# Which of the crystals that contain aluminium meets a target effective electron mass?

Among 11 crystals that contain aluminium, we seek one with an effective electron mass of 0.45 mₑ to within 0.03 mₑ, calculating the effective electron mass with r2SCAN in the unnamed code for one candidate at a time.

The table below gives the band gap of each candidate, taken from previous calculations.

```
candidate       structure  band gap (eV)
AlGaP2S8               C2            2.3
Al2GaAg3O6           C2/m            1.6
MgAl2SnO6             R32            2.3
AlGa2In3As6          P31m            0.4
Al2AsP               Ima2            1.6
ZrAl2PbO6             R32            2.4
Al6PN5               P31m            3.9
AlGa4P4N              R3m            0.6
AlGa5As2P4           P3m1            0.7
Al4GaIn5Sb8As2         C2            0.6
AlGaCu2O4           P-3m1            1.7
```

Previous results for crystals that contain aluminium reveal a positive correlation: those with a larger band gap mostly exhibit a larger effective electron mass. This informs the order of evaluation. For the first candidate, AlGaCu2O4, the calculated effective electron mass is 0.57 mₑ. The result is above the target, so Al2GaAg3O6, with a smaller band gap of 1.6 eV, is calculated next and gives 0.46 mₑ. This crystal therefore meets the criterion of 0.45 mₑ, and the search concludes after two runs.